## Setting the maximum zone-centre phonon frequency without LO shift of Si (diamond) by biaxial strain in the (111) plane

The maximum zone-centre phonon frequency without LO shift of Si (diamond) depends on the biaxial strain in the (111) plane. Target: 499.6 cm⁻¹, tolerance 0.7 cm⁻¹. Each run is a rev-vdW-DF2 calculation in VASP. Runs are possible at 0, +1.5, +3 and +4.5 % only.

Start at 0 %. Result: 505.4 cm⁻¹.

Too high on the first run, which used an end setting. The remaining settings all lie on one side. Next: +1.5 %. Result: 499.5 cm⁻¹.

The target was 499.6 cm⁻¹. This result is within the tolerance, so the search stops.